## Biaxial strain in the (001) plane and the strain normal to the plane of ZrCu (Cm)

Calculations with r2SCAN in VASP 6.6.1 are used to identify the biaxial strain in the (001) plane that brings the strain normal to the plane of ZrCu (Cm) to 1.0 %, within 0.1 %. Results can be obtained at -1, -0.5, +0.5 and +1 %, and at no other settings.

A first calculation is carried out at +0.5 % and returns -0.6 %. It is known that a crystal that is stretched in a plane usually gets thinner across it. As the value at this stage is too low, the search proceeds to -1 %, which gives 1.2 %.

Since the runs at -1 % and +0.5 % enclose the target, a setting between them, -0.5 %, is chosen next. It yields 0.6 %. The search ends without a setting that meets the tolerance. The target of 1.0 % falls between the values obtained for -1 % and -0.5 %, two neighbouring settings, and the nearer result is that of -1 %, namely 1.2 %. Interpolating linearly between them gives an estimate of about -0.83 %.